Search over biaxial strain in the (001) plane for a wanted volume per atom of AlCo (CsCl type)

At which biaxial strain in the (001) plane does the volume per atom of AlCo (CsCl type) reach 11.75 Å³ within 0.02 Å³? Determined by calculations with PET-OMat-S in UPET. The available settings are limited to -1.6, -0.8, 0, +0.8 and +1.6 %.

At 0 %: 11.59 Å³.

As stretching a crystal usually gives it more volume, a value that is too low points to +0.8 %. That run gives 11.68 Å³.

By a straight line through the last two runs, the target lies at about +1.42 %. Run at +1.6 %, the nearest available: 11.79 Å³.

The target 11.75 Å³ lies between the results for +0.8 % and +1.6 %, yet both miss the tolerance. The nearest is +1.6 %, at 11.79 Å³. Interpolating linearly gives roughly +1.31 %.